**A worked search: mean nearest-neighbour distance across crystals that contain oxygen**

Here we search among crystals. There are 13 crystals that contain oxygen to choose from. We want a mean nearest-neighbour distance of 2.295 Å (within 0.020 Å). Each calculation uses UPET with PET-OMat-S+D3(BJ) and covers one candidate. The mean atomic mass needs no new calculation. Here are the known values for all candidates.

```
candidate	mean atomic mass (u)
Ga3NO3 (R-3m)	39
GdYO3 (P3m1)	59
La2SeO2 (P-3m1)	78
Sr2NiWO6 (Fm-3m)	51
KNbO3 (R3m)	36
SiO2 (I-42d)	20
Sr2TaInO6 (C2/m)	57
LaAlO3 (R-3c)	43
LaLuO3 (P-6m2)	72
SnO2 (P4_2/mnm)	50
MgO (zinc blende)	20
AlSbO4 (P3_121)	35
TaNb2AsO10 (Amm2)	43
```

In earlier results for crystals that contain oxygen, mean atomic mass and mean nearest-neighbour distance mostly rise together. So we pick candidates by their mean atomic mass.

1. Our first calculation is for SnO2. It gives 2.080 Å.
2. Since the value is too low, a crystal with a higher mean atomic mass is chosen next. This is LaLuO3, with 72 u, and it gives 2.287 Å.

This crystal meets the target, 2.295 Å, and we stop after two runs.